## Screening crystals of four elements for a given formation energy

Candidates: 12 crystals of four elements. Wanted: a formation energy of −1.194 eV/atom, allowing 0.100 eV/atom. Each is calculated in turn with r2SCAN in VASP.

The candidates and their volumes per atom, known from earlier runs:

```
candidate     structure  volume per atom (Å³)
Ni3IrSi2Ge2          Pm                13.278
YScBN3               Pm                12.891
Hf2TaAlO8           I-4                10.425
LaHfNO2      I2_12_12_1                13.798
Ga5BSb2N4          P3m1                15.404
In3BAs2P2          Pmm2                22.877
CoPt2RuSi4           Pm                13.803
Zn3Cd3Te5Se        P3m1                30.846
TiNbCN             P4mm                10.471
TaNbCN             R-3m                11.054
ZnCuSn4O10         Amm2                13.111
MnCr3GaSn          P4mm                12.970
```

Past results for crystals of four elements: where the volume per atom is larger, the formation energy is mostly higher too. Choosing candidates on that basis. The first crystal calculated is TaNbCN, giving −0.961 eV/atom. Going to a smaller volume per atom because the value is too high: Hf2TaAlO8, volume per atom 10.425 Å³, result −3.535 eV/atom. Too low, so next a crystal with a larger volume per atom: TiNbCN (volume per atom 10.471 Å³), which gives −1.248 eV/atom. Match found: this is the crystal that was looked for. Search closed.